Using the unnamed code and PBEsol, we search for the pressure at which GaP (wurtzite) reaches an electronic permittivity of 10.30 within 0.01. Calculations are available only at the following settings: 0.5, 1, 1.5 and 2 GPa.

To start, we try 1 GPa, which gives 10.33. The value is too high, but one result does not show the direction. A second run at 0.5 GPa gives 10.36.

The linear estimate from the last two runs is about 1.50 GPa. Taking the nearest setting, 1.5 GPa, we find 10.30. Here the result meets the target within the tolerance, and the search is complete after three runs.

Below, the runs just described are set out in the order they were performed.

| pressure (GPa) | electronic relative permittivity |
|---|---|
| 1 | 10.33 |
| 0.5 | 10.36 |
| 1.5 | 10.30 |